## Looking through crystals that contain boron for the right bulk modulus

The task is to find which of 11 crystals that contain boron has a bulk modulus of 75.27 GPa, within 8.00 GPa. We shall calculate the bulk modulus with PBEsol in VASP, taking one candidate after another.

Earlier calculations provide the following values of the formation energy for the candidates.

```
candidate      structure  formation energy (eV/atom)
Zr2NbB6             R-3m                       -0.99
Al2GaInB2Sb6          C2                        0.22
InB2PN2            I-4m2                       -0.08
Al2BSb2As          I-4m2                        0.07
ZrHfB2            P4/mmm                       -0.41
TaNb3B4            Pm-3m                       -0.65
Hf2VB6              R-3m                       -0.93
B2PN              Pmc2_1                       -0.46
LuBS3               R-3c                       -1.14
VMo2B6              R-3m                       -0.48
CuBSeS        I2_12_12_1                       -0.27
```

For crystals that contain boron, earlier results suggest that the bulk modulus is mostly lower where the formation energy is higher. This is our guide in choosing the next candidate.

First, VMo2B6: the calculation gives 311.14 GPa. Too high. Following the rule of thumb, we move to a higher formation energy and try Al2GaInB2Sb6 (0.22 eV/atom), which gives 62.28 GPa. If we draw a straight line through the last two results, the target falls at a formation energy of roughly 0.18 eV/atom. The closest remaining candidate is Al2BSb2As (0.07 eV/atom), which gives 71.64 GPa. That falls within the tolerance, so the search among the crystals is complete.